Which strain along [0001] under uniaxial stress gives Sc2O3 (R-3c) the minimum optical phonon frequency we want?

Using PBEsol in VASP, I look for the strain along [0001] under uniaxial stress at which the minimum optical phonon frequency of Sc2O3 (R-3c) equals 208.56 cm⁻¹, within 0.70 cm⁻¹. Keep in mind that the calculations cover just -2, -1, 0, +1 and +2 %. Values in between were not computed.

Starting at 0 %, I obtain 205.56 cm⁻¹. The value is below the target. With a single run I cannot tell the direction, so I try -2 % next and get 211.98 cm⁻¹. I fit a straight line to the last two runs and read off about -0.9 %. The run at -1 %, the nearest available setting, gives 208.94 cm⁻¹. That is within the tolerance, which ends the search.